In this example, the question is at which pressure the band gap of Ga2SeS (R3m) reaches 0.744 eV, within 0.020 eV. To answer it, we run calculations with PBE+D3(BJ) in GPAW 26.7.0. For this question, the allowed settings are 0, 1.5, 3, 4.5 and 6 GPa. A run at any other setting is not possible.

Our first try is at 1.5 GPa, and it gives 1.038 eV. This value is above the target, and one point alone does not show the direction to move. A second run at 4.5 GPa gives 0.828 eV. From the last two runs, a linear estimate puts the target at roughly 5.7 GPa. We take 6 GPa, the nearest available setting, and obtain 0.757 eV. That is within the tolerance of the target, so the search is finished.